Goal: find the share of Se replaced by S at which the density of CrGe2Se3 (Immm) reaches 5.40 g/cm³, within 0.08 g/cm³. Calculated with PET-OMat-S in UPET. Settings are limited to 0, 33.3, 66.7 and 100 %. Other values cannot be run.

Started at 100 %. Result: 4.34 g/cm³. The first run used the setting at one end of the range. Its value was too low. Only settings on one side are left, so 66.7 % is next. It gives 4.80 g/cm³.

By a straight line through the last two points, the target lies at about 23 %. The run at 33.3 %, the closest setting available, gives 5.18 g/cm³. A line through the last two points hits the target near 14 %. Closest option is 0 %. Got 5.57 g/cm³. None of the settings gives a result within the tolerance. The target, 5.40 g/cm³, lies between the results of the neighbours 0 % and 33.3 %. 0 % is nearest, with 5.57 g/cm³. A straight line between them gives about 15 % at the target.